### Determination of the share of Te replaced by Se that yields a prescribed mean nearest-neighbour distance in BeCu2GeTe4 (I-4)

At which share of Te replaced by Se does the mean nearest-neighbour distance of BeCu2GeTe4 (I-4) come to 2.363 Å, within 0.004 Å? This is determined below with PBEsol in the unnamed plane-wave code. The settings considered here are restricted to 0, 25, 50, 75 and 100 %.

The search is begun at 75 %, where 2.316 Å is found. This value is too low, and a single run does not show in which direction to proceed, so a second run is made at 25 %. It gives 2.374 Å. The results at 25 % and 75 % enclose the target. A run at 50 %, between the two, gives 2.355 Å. The results for 25 % and 50 % lie on either side of 2.363 Å, and no other settings are available between them. Since both miss the tolerance, the search is concluded without success. The closer result, 2.355 Å, belongs to 50 %, and a linear estimate places the target near 39 %.